Biaxial strain in the (11-20) plane needed for a chosen effective electron mass in Al2Ga2InP5 (R3m)

We look for the biaxial strain in the (11-20) plane at which Al2Ga2InP5 (R3m) has an effective electron mass of 0.103 mₑ. A deviation of up to 0.003 mₑ is accepted. Each run is a PBE calculation with CP2K. The list of possible settings is fixed: -3, 0, +1.5 and +3 %. Runs at other settings are not possible.

Starting point: 0 %. This gives 0.122 mₑ. The result lies above the target. A second run at −3 % should show the direction. It gives 0.381 mₑ. We moved in the wrong direction. So we switch to the other side and try +1.5 %. The result is 0.109 mₑ. We moved in the right direction but fell short. So we go on to +3 %. The result is 0.094 mₑ. No setting reaches the target of 0.103 mₑ. The results for +1.5 % and +3 % lie on either side of it. Neither is within the tolerance. The closest is +1.5 %, with 0.109 mₑ. A straight line between the two results reaches the target at about +2.1 %.